The question for this entry: at which biaxial strain in the (001) plane does the strain normal to the plane of ZrPt3Si3Ge (Pm) reach -2.51 %, within 0.30 %? We answer it with PBEsol calculations in VASP. Calculations can be done at -2, -1, +1 and +2 %, and at no other setting.

Our first setting is +1 %. It gives -1.33 %. The current result is too high. It helps to recall that a crystal that is stretched in a plane usually gets thinner across it. Following that, we moved to +2 %, with a result of -2.62 %. This is within the tolerance, and the search is complete after two runs. For exactly -2.51 %, interpolation between the runs gives about +1.91 %.